The mean nearest-neighbour distance of Ti2N (I4_1/amd) is to be brought to 2.0472 Å, within 0.0020 Å, by a suitable choice of biaxial strain in the (100) plane. The calculations use r2SCAN in the unnamed code. Runs are possible at -3, -2, -1 and 0 %, and not at any setting in between.

Starting at -2 %, the calculation gives 2.0266 Å. It is known that stretching a crystal usually moves its atoms apart. As the value obtained so far is too low, the search moves to 0 %, and the result there is 2.0466 Å. This is within the tolerance of the target, so the search ends after two runs.